The formation energy of crystals that contain copper and a search for a chosen value

In this part I wanted to find out which of 11 crystals that contain copper has a formation energy of −2.847 eV/atom, within 0.100 eV/atom. I calculated the formation energy for one candidate at a time with r2SCAN in the unnamed code. The following table shows the mean nearest-neighbour distance of the candidates, as known from earlier calculations.

| candidate | mean nearest-neighbour distance (Å) |
|---|---|
| Nd2CuO4 (I4/mmm) | 2.165 |
| AlCuRu2 (Heusler) | 2.564 |
| Y2CuO4 (I4/mmm) | 2.103 |
| Cu3Ag3Sn2 (Pmm2) | 2.757 |
| La2CuO4 (I4/mmm) | 2.211 |
| CuSiP2 (I-42d) | 2.256 |
| InCu5 (P-62m) | 2.581 |
| Al4CuW (I4/mmm) | 2.586 |
| NiCu9Pt2 (Cmmm) | 2.524 |
| Ce2CuO4 (I4/mmm) | 2.194 |
| CoCu (CsCl type) | 2.438 |

My choice was guided by a trend in earlier results for crystals that contain copper: those with a larger mean nearest-neighbour distance mostly also have a higher formation energy.

The first candidate I calculated was Al4CuW, and its formation energy came out as −0.150 eV/atom.

To bring the result down, I went to Ce2CuO4, which has a smaller mean nearest-neighbour distance (2.194 Å). Its result was −2.953 eV/atom.

The straight line through the two most recent results meets the target at a mean nearest-neighbour distance of about 2.209 Å. The nearest candidate still left was La2CuO4 (2.211 Å), which gave −2.870 eV/atom.

This crystal matches the target of −2.847 eV/atom within the tolerance, which ended my search.